For ZrHfSe4 (Pc), the biaxial strain in the (010) plane is to be found at which the minimum direct gap equals 0.966 eV to within 0.001 eV. The question is answered by calculations with PBEsol, using VASP 6.6.1. The geometries were taken from an earlier relaxation with PBE. No settings other than -2, -1, 0, +1 and +2 % were considered in the calculations.

A first run is made at +2 %. It gives 0.968 eV. A value that was too high was obtained in the first run, which used one of the two extreme settings. The remaining candidates all lay on one side, and 0 % was taken next. The result was 0.891 eV. The results at 0 % and +2 % bracket the target. A run at +1 %, in between, gives 0.966 eV. This value lies within the tolerance, so the search was concluded after three runs.